Using PBE in VASP 6.6.1, we searched for the strain along [0001] under uniaxial stress giving a minimum direct gap of 1.85 eV for AlGaIn2O6 (P-6m2), to within 0.01 eV. The search was limited to the settings for which runs were possible, namely -1.6, -0.8, 0, +0.8 and +1.6 %.

The search began at 0 %, with a result of 1.92 eV.

As the value was too high and the direction unclear, we made a second run at +1.6 %. The result was 1.85 eV.

That result lay close enough to the target of 1.85 eV, so no further runs were made.